## Selecting one of the crystals that contain oxygen by its volume per atom

Out of 13 crystals that contain oxygen, I want one whose volume per atom comes to 10.06 Å³ within 0.50 Å³. The calculations use PET-MAD-S 1.6 in UPET 0.3.1, and I do them for one candidate at a time.

I start from the mean atomic mass, which is available for all candidates:

\begin{tabular}{lrr}
\hline
candidate & structure & mean atomic mass (u) \\
\hline
W2S3O3 & C2/m & 63.98 \\
InHO2 & Pmn2\_1 & 36.96 \\
Rb6CuAuO2 & P-6m2 & 80.53 \\
Ti3WO8 & P2/m & 37.95 \\
ZnBeO2 & I-42d & 26.60 \\
Y2O3 & R-3c & 45.16 \\
BaSrHf2O6 & P4/mmm & 67.79 \\
TaVO5 & Pm & 44.56 \\
LaAlO3 & I4/mcm & 42.78 \\
CO2 & P4\_12\_12 & 14.67 \\
Ca2ZnWO6 & I4/m & 42.54 \\
TaAlO4 & C2/m & 45.32 \\
KSrZrNbO6 & P4/nmm & 40.68 \\
\hline
\end{tabular}

Earlier results for crystals that contain oxygen show that those with a higher mean atomic mass mostly have a larger volume per atom. I used this to guide the choice.

I began with W2S3O3. Its volume per atom comes out as 20.77 Å³. Since the result is above the target, I picked a crystal with a lower mean atomic mass: Ti3WO8, at 37.95 u. It gives 10.62 Å³. From the last two runs, a straight line reaches the target at a mean atomic mass of about 36.51 u. I took InHO2 (36.96 u), the nearest one left, and got 9.99 Å³. This crystal meets the criterion, so I stopped after three runs.